Finding the share of Si replaced by Ge that gives Si (Ia-3) the density of states near the Fermi level we want

Which share of Si replaced by Ge gives Si (Ia-3) a density of states near the Fermi level of 0.135 states/eV per atom, to within 0.004 states/eV per atom? We find out by calculating with rVV10 in VASP 6.6.1. The structures we start from come out of an earlier relaxation with PBE, not with the method used here. The runs are limited to 37.5, 50, 87.5 and 100 %, and nothing in between.

The first run, at 50 %, gives 0.146 states/eV per atom. That lands above the target. To see which way to go, we run a second time at 100 % and get 0.222 states/eV per atom. We take a linear estimate through the last two runs: about 43 %. The nearest available setting, 37.5 %, gives 0.133 states/eV per atom. At 37.5 % we get 0.133 states/eV per atom, which meets the target of 0.135 states/eV per atom, after three runs in all.